Suppose we need the distance to the site's neighbours of Ta3NbN4 (Cmm2) to be 2.215 Å, within 0.007 Å. Calculations with PET-MAD-S 1.6+D3(BJ) in UPET tell us which share of N replaced by S achieves this. Calculations are available only at the following settings: 0, 6.25, 12.5 and 25 %.

The search opens with a run at 25 %, which gives 2.347 Å. Starting at the limit of the range, the first run gave too high a value. The remaining settings all lie on one side of it. Of these, 12.5 % comes next. Its run gives 2.339 Å. Continuing in the same direction to 6.25 % gives 2.336 Å, as the previous step had not gone far enough. That moved in the right direction without reaching the target. A run further on, at 0 %, gives 2.213 Å. This is within the tolerance, so the search ends here after four runs.

It is useful to see these runs side by side, so the table below repeats each of them in the order in which it was made.

```
share replaced (%)	mean distance to neighbours (Å)
25	2.347
12.5	2.339
6.25	2.336
0	2.213
```